To find which of 8 crystals that contain tin reaches an effective electron mass of 1.089 mₑ within 0.020 mₑ, calculations with PBEsol+D3(BJ) in GPAW 26.7.0 are made candidate by candidate. All structures had first been relaxed with PBE. Earlier calculations provide the band gap for every candidate, as collected in the following table.

\begin{tabular}{lrr}
\hline
candidate & structure & band gap (eV) \\
\hline
LiLaSn2O6 & Fm-3m & 1.331 \\
SnSiO4 & C2 & 2.885 \\
SiGeSn2O8 & Pm & 1.133 \\
Ge2SnO6 & C222 & 2.293 \\
Na4SnS4 & P-42\_1c & 1.968 \\
SnC2O6 & C222 & 1.955 \\
Mg4SnPbO8 & F-43m & 0.927 \\
SiSn2CO8 & C2 & 2.377 \\
\hline
\end{tabular}

The choice is guided by earlier results for crystals that contain tin: in these, a larger band gap mostly comes with a larger effective electron mass.

The search starts with SnC2O6, which gives 0.590 mₑ.

That is too low, so a crystal with a larger band gap comes next: SiSn2CO8, whose band gap is 2.377 eV. It gives 0.617 mₑ.

The value falls short, so the choice falls on a larger band gap: SnSiO4 (2.885 eV) yields 1.086 mₑ.

The crystal thus meets the target within the tolerance, and the search ended.